Selecting one of the crystals that contain gallium by its effective hole mass

Among 14 crystals that contain gallium, the aim is to find one whose effective hole mass is 0.63 mₑ, within 0.02 mₑ. Each candidate is calculated in turn with r2SCAN using VASP 6.6.1. For each candidate, the band gap is already known from earlier calculations:

\begin{tabular}{lr}
\hline
candidate & band gap (eV) \\
\hline
Ga3As2P (Cmc2\_1) & 1.286 \\
Al2Ga3P5 (R3m) & 1.801 \\
Al3GaSb3P (Pm) & 0.728 \\
GaTlS2 (I222) & 0.965 \\
GaBiTeO6 (P312) & 2.826 \\
AlGa2In2P5 (C2) & 1.746 \\
Ga2CdGeAs4 (I-42m) & 0.419 \\
Ga3In5Te8 (C2) & 0.440 \\
AlGa2In2Sb5 (C222) & 0.370 \\
Al5Ga3In4As6P6 (P1) & 1.086 \\
AlGa4As5 (Imm2) & 1.232 \\
Ga4InN5 (I-4m2) & 1.350 \\
AlGaIn2S5O (Cm) & 1.037 \\
AlGa5Sb6 (C222) & 0.602 \\
\hline
\end{tabular}

Among crystals that contain gallium, a larger band gap has mostly gone with a larger effective hole mass in earlier results, and the search uses this as a guide.

For the first candidate, Al5Ga3In4As6P6, the result is 0.27 mₑ.

Too low, so Al2Ga3P5 is tried next, with a larger band gap of 1.801 eV. Its result is 0.28 mₑ.

The value falls short of the target. Next is GaBiTeO6, which has a larger band gap (2.826 eV), and it gives 0.62 mₑ.

Since the value is within the tolerance, this crystal is the answer, and no further crystals need to be checked.